# What strain along [001] under uniaxial stress brings HfTiCN (P4/mmm) to the wanted mean nearest-neighbour distance

We look for the strain along [001] under uniaxial stress that brings the mean nearest-neighbour distance of HfTiCN (P4/mmm) to 2.178 Å, allowing a deviation of 0.004 Å. Each run uses PBEsol in the unnamed code. Only the settings -1.6, -0.8, 0, +0.8 and +1.6 % are available for the runs, so the answer has to be one of these.

We start at 0 %. The result is 2.185 Å.

The value so far is too high. Since stretching a crystal usually moves its atoms apart, the next setting to try is -0.8 %, which gives 2.167 Å. The closest result is the one for 0 %, at 2.185 Å, but it is still outside the tolerance. The target of 2.178 Å lies between the results for the neighbouring settings -0.8 % and 0 %, and a straight line between those two results reaches it at about -0.31 %.